Strain along [0001] under uniaxial stress as a means of setting the minimum direct gap of Ga2In2AsP3 (R3m)

For Ga2In2AsP3 (R3m), we seek the strain along [0001] under uniaxial stress that yields a minimum direct gap of 0.861 eV to within 0.010 eV, by means of HSE06 calculations in VASP 6.6.1. All structures had been optimised with r2SCAN before the present calculations. The search is restricted to the discrete settings 0, +1, +2 and +3 %.

At 0 %, the first run returns 1.034 eV.

With the extreme setting yielding an excessive value in the first run, the remaining candidates all lie on a single side. The subsequent calculation at +2 % returns 0.867 eV. At +2 %, the value of 0.867 eV lies within tolerance, concluding the search after two runs.